Tuning the mean nearest-neighbour distance of IrMoO5 (Amm2) by biaxial strain in the (001) plane

This search looks for the biaxial strain in the (001) plane at which the mean nearest-neighbour distance of IrMoO5 (Amm2) hits 1.873 Å to within 0.001 Å, using PBEsol as implemented in VASP. The setup allows runs at -2.4, -1.6, -0.8 and 0 % and at nothing in between.

Our first setting is 0 %. It gives 1.882 Å. Our last value was too high, and since stretching a crystal usually moves its atoms apart, we know where to look next. The run at −1.6 % gives 1.863 Å. From the last two runs, a straight line predicts the target at roughly −0.76 %. The nearest setting on offer is −0.8 %. It yields 1.873 Å. That meets the target of 1.873 Å within the tolerance, so no further runs are needed.